Which of the 15 crystals of space group P-43m reaches a minimum direct gap of 1.42 eV, within 0.10 eV, follows from calculations with HSE06@PBE in GPAW, run for one candidate at a time. The crystal structures come from an earlier relaxation with a different method, PBEsol. The table below gives the known mean atomic mass for all candidates.

| candidate | mean atomic mass (u) |
|---|---|
| In3BP4 | 60 |
| Be3CdTe4 | 81 |
| LiPF4 | 19 |
| Al4P3N | 27 |
| Zn4Te3S | 85 |
| Ga3AlAs4 | 67 |
| Cd3HgS4 | 83 |
| Cd4Te3Se | 114 |
| Cd3HgSe4 | 107 |
| AlGa3P4 | 45 |
| Cd3HgTe4 | 131 |
| LiAlF4 | 18 |
| Zn3CdTe4 | 102 |
| ZrSn3C4 | 62 |
| SiGe3C4 | 37 |

In earlier results for crystals of space group P-43m, the minimum direct gap is mostly smaller when the mean atomic mass is higher. The candidates are chosen with this in mind. SiGe3C4 comes first and gives 2.52 eV. Since the value lies above the target, the search picks In3BP4, whose mean atomic mass of 60 u is higher. It gives 1.68 eV. The last two results, joined by a straight line, point to a mean atomic mass of about 67 u. Ga3AlAs4 (67 u) lies nearest and gives 1.54 eV. By a linear estimate, the target corresponds to a mean atomic mass of about 73 u. Of the candidates left, Be3CdTe4 with 81 u comes closest and returns 2.52 eV. Be3CdTe4 moves the result away from the target, which shows that the mean atomic mass alone does not decide the outcome. Since the value lies above the target, the search picks Zn3CdTe4, whose mean atomic mass of 102 u is higher. It gives 1.90 eV. A linear estimate from the last two results places the target near a mean atomic mass of 118 u. The closest candidate left is Cd4Te3Se, at 114 u, which yields 1.33 eV. This crystal is the one the search looks for, so the search stops here.